## Search among crystals that contain lanthanum for a wanted Debye temperature

One candidate at a time, the Debye temperature is calculated with MACE-MPA-0 in MACE until one of 14 crystals that contain lanthanum gives 371.95 K within 10.00 K. The mean atomic mass is already known for each candidate:

| candidate | mean atomic mass (u) |
|---|---|
| La2ScAlO6 (P4/mmm) | 44.6 |
| LaNi2Pd3 (Cmmm) | 95.9 |
| LaGa2 (P6/mmm) | 92.8 |
| LaYNb2O8 (C2) | 45.1 |
| LaInTeO (R3m) | 99.3 |
| LiLaSn2O6 (P4/mmm) | 47.9 |
| LaYSb2 (R-3m) | 117.8 |
| CaLa2MnO6 (R-3) | 46.9 |
| LaSn2Pb (P4/mmm) | 145.9 |
| LaZn3O4 (P-43m) | 49.9 |
| Ba2LaCu2BiO7 (Pmm2) | 66.3 |
| La2Al6AuPt (Cm) | 83.2 |
| LaYAl2O6 (R3) | 37.8 |
| LaZn2SbO6 (R-3) | 48.7 |

Earlier results for crystals that contain lanthanum show that a higher mean atomic mass mostly goes with a lower Debye temperature. This guides the choice of the next candidate.

First candidate: La2Al6AuPt, with a Debye temperature of 317.47 K. Since the value is below the target, Ba2LaCu2BiO7 follows, with its lower mean atomic mass of 66.3 u. It gives 340.12 K. From a linear estimate the target lies at a mean atomic mass of about 42.6 u. La2ScAlO6, with 44.6 u, comes nearest of those left and gives 591.27 K. The result is too high. The next candidate is LaZn3O4, with a higher mean atomic mass of 49.9 u. It gives 245.07 K. A lower mean atomic mass should raise the result. Candidate CaLa2MnO6 (46.9 u) gives 369.60 K. This crystal meets the target within tolerance, found after five runs. End of search.